Using PBEsol in VASP 6.6.1, I went through 13 crystals that contain rhodium one at a time to find one with a density of 10.58 g/cm³, allowing 0.30 g/cm³. I already had the mean atomic mass for all candidates:

```
candidate           mean atomic mass (u)
Al4Rh (I4/m)                       42.17
MnGaNiRh (Pmmm)                    71.57
Ti2GaRh (Pmmm)                     67.09
PtRhMo2 (Pmm2)                    122.47
Al6RhIr5 (P4/mmm)                 102.16
Cu2Rh (I4/mmm)                     76.67
PtRh7 (Fmm2)                      114.43
CuRh2S4 (spinel)                   56.80
CoRhRu (I4mm)                      87.64
Ni2RhRu (P3m1)                     80.34
CoRh (P4/mmm)                      80.92
Al3CuPtRh (P4mm)                   73.75
Rh3Ir (Cu3Au type)                125.24
```

For crystals that contain rhodium, a higher mean atomic mass had mostly gone with a higher density in earlier results. I chose candidates with that in mind.

The search began with Rh3Ir, for which I got 15.26 g/cm³. The result was above the target, so the next candidate needed a lower mean atomic mass. I chose CoRhRu (87.64 u), which gave 11.78 g/cm³. A linear estimate from the previous two results put the target at a mean atomic mass near 74.67 u. Next was Al3CuPtRh, whose mean atomic mass of 73.75 u was the closest left, and it came out at 9.08 g/cm³. Joining the last two results with a straight line gave about 81.47 u for the mean atomic mass needed. I picked CoRh (80.92 u), the nearest one left, and got 11.22 g/cm³. From a linear estimate based on the last two results, the target corresponded to a mean atomic mass of roughly 78.78 u. The closest remaining candidate was Ni2RhRu, at 80.34 u, which gave 11.03 g/cm³. That was too high, so I took a crystal with a lower mean atomic mass next: Cu2Rh, with a mean atomic mass of 76.67 u. It gave 10.43 g/cm³. That matched the target of 10.58 g/cm³ within the tolerance, which made this crystal the answer.